# Which value of the share of Te replaced by S brings Hg4Te3Se (Pmm2) to the wanted longitudinal speed of sound

The question was what share of Te replaced by S brings the longitudinal speed of sound of Hg4Te3Se (Pmm2) to 3.159 km/s, give or take 0.030 km/s. I searched for the answer with Stillinger-Weber in LAMMPS. I can't choose the setting freely. The runs can be done at 0, 33.3, 66.7 and 100 % and at no other values.

At 33.3 %, the first result was 2.982 km/s. That is too low, and from one run I couldn't tell which way to go, so I tried 100 % next. It gave 3.461 km/s. A straight line through the last two runs reaches the target at about 58 %. The nearest setting I could use was 66.7 %, and it gave 3.177 km/s. This meets the target of 3.159 km/s within the tolerance, and I ended the search after three runs.

For reference, this table lists every run from above in the order it was made.

| share replaced (%) | longitudinal speed of sound (km/s) |
|---|---|
| 33.3 | 2.982 |
| 100 | 3.461 |
| 66.7 | 3.177 |